A search of crystals that contain gold for a given mean nearest-neighbour distance

Out of 8 crystals that contain gold, I looked for one with a mean nearest-neighbour distance of 2.66 Å, within 0.03 Å. Each candidate was calculated in turn using PBE+D3 in SIESTA.

Below is a table of the candidates with their mean atomic mass, which is already known.

```
candidate  structure  mean atomic mass (u)
LiAuO         I4/mmm                  73.3
AuBiH2F2         R3m                  74.3
AuBr        P4_2/ncm                 138.4
LiAuIBr         P3m1                 102.7
CuAuIBr         P3m1                 116.8
AgAuIBr         P3m1                 127.9
InAuTeSe        P3m1                 129.6
LuAuH2F2         R3m                  68.7
```

For crystals that contain gold, earlier results suggest that a higher mean atomic mass usually goes with a larger mean nearest-neighbour distance. This trend helped to decide which candidate to try next.

1. The first candidate is LiAuO, and its mean nearest-neighbour distance comes out as 1.98 Å.
2. Since the result is too low, I moved to InAuTeSe, whose mean atomic mass is higher at 129.6 u, and this gives 2.67 Å.

Since this is within the tolerance, the search ended here with the crystal that was being looked for, having needed two runs.